Which pressure brings the density of AlB3N4 (Imm2) to 2.32 g/cm³, within 0.01 g/cm³? r2SCAN+D3(BJ) calculations in the unnamed code are made at several settings to find out. The available settings are limited to 0, 1, 2 and 4 GPa.

A first calculation at 2 GPa yields 2.45 g/cm³. It is known that pressure raises the density. The value so far being too high, 0 GPa was chosen next and gave 2.32 g/cm³. This meets the target of 2.32 g/cm³ within the tolerance, and the search stops after two runs.